# Matching a required band gap within crystals that contain zinc

Which of 12 crystals that contain zinc has a band gap of 3.9 eV, within 0.2 eV? The band gap is calculated with PBEsol in Quantum ESPRESSO, one candidate at a time. Earlier calculations have given the formation energy for every candidate. These values are collected below.

| candidate | structure | formation energy (eV/atom) |
|---|---|---|
| Zn3CdO4 | P-43m | −1.33 |
| ZnCdSe2O6 | P2_1/c | −1.08 |
| ZnSO4 | F-43m | −1.43 |
| Mg5ZnCdSe7 | Imm2 | −1.01 |
| ZnCo3Au3Pd | P4mm | 0.09 |
| MgSc3ZnAlO8 | R3m | −3.08 |
| Zn2PHO5 | P-1 | −1.81 |
| ZnHgTeS | P3m1 | −0.30 |
| Zn5HgS6 | P3m1 | −0.70 |
| K4ZnAsP | R3m | −0.40 |
| Zn2HgTe2Se | P3m1 | −0.31 |
| Zn2PHS5 | P-1 | −0.42 |

Among crystals that contain zinc, those with a higher formation energy have mostly been found to have a smaller band gap. The choice is guided accordingly.

The first candidate is Zn5HgS6, and its band gap comes out as 0.9 eV. As the value lies below the target, Zn2PHO5 is selected, having a lower formation energy of −1.81 eV/atom. It gives 3.4 eV. Too low a value calls for a lower formation energy, and MgSc3ZnAlO8, with −3.08 eV/atom, is calculated next, yielding 3.8 eV. The search is ended here, since this crystal is the one sought. It was found after three runs.